Search over share of N replaced by C for a specified electron affinity of BN (sheet)

For BN (sheet), the share of N replaced by C is sought at which the electron affinity equals 1.1 eV to within 0.2 eV. The electron affinity is calculated with HSE06@PBE using GPAW. All calculations start from geometries relaxed with PBE. Calculations could be carried out only at the following settings: 0, 6.25, 11.11 and 25 %.

The series began at 11.11 %, with a result of 4.4 eV. As the value is too high and the direction is not yet known, a second point was calculated at 6.25 %. The result was 4.3 eV. The last step went in the right direction but not far enough. The next run, at 0 %, gave 1.0 eV. The target is thus met within the tolerance, and the search concludes.